# Band gap of SrS (rock salt) as a function of pressure

This experiment determines, with PBE in PySCF 2.15.1, the pressure at which SrS (rock salt) has a band gap within 0.009 eV of 2.789 eV. Structural relaxation preceded these calculations and was done with r2SCAN. The available settings are limited to 0, 1.5, 3 and 4.5 GPa, and each run uses one of these.

First setting: 0 GPa. Result: 2.854 eV. The first run used an end setting of the range and its result was too high, so only settings on one side remain. The next is 1.5 GPa, which gives 2.790 eV. With this result inside the tolerance, the search is concluded.